Which of 8 crystals of space group C2/m has a volume per atom of 10.7 Å³, within 0.2 Å³? We calculate the volume per atom with PBE+U in VASP, one candidate at a time.

The following table shows the mean atomic mass, known in advance for every candidate.

| candidate | mean atomic mass (u) |
|---|---|
| Gd3Pd7P4 | 96 |
| NaFeSn2F11 | 35 |
| Ca2CoAsO6 | 31 |
| Li6Fe5CoO12 | 24 |
| V2Cr2TlO10 | 38 |
| V3MnFeO10 | 28 |
| BaVN2O8 | 29 |
| NaTlCo2O4 | 51 |

Among crystals of space group C2/m, a higher mean atomic mass mostly goes with a larger volume per atom, as earlier results show. The search uses this to choose its candidates.

The first candidate, Li6Fe5CoO12, gives 9.3 Å³. The result lies below the target. We therefore turn to V2Cr2TlO10, whose mean atomic mass of 38 u is higher, and obtain 13.9 Å³. A linear estimate from the last two results points to a mean atomic mass near 28 u. The closest remaining candidate is V3MnFeO10 (28 u), which yields 12.3 Å³. The results collected so far and the rule behind the search point to a mean atomic mass between 24 u and 28 u. The untried candidates do not reach into this window, so the search closes without a find. Of the crystals computed, Li6Fe5CoO12 comes closest, with 9.3 Å³.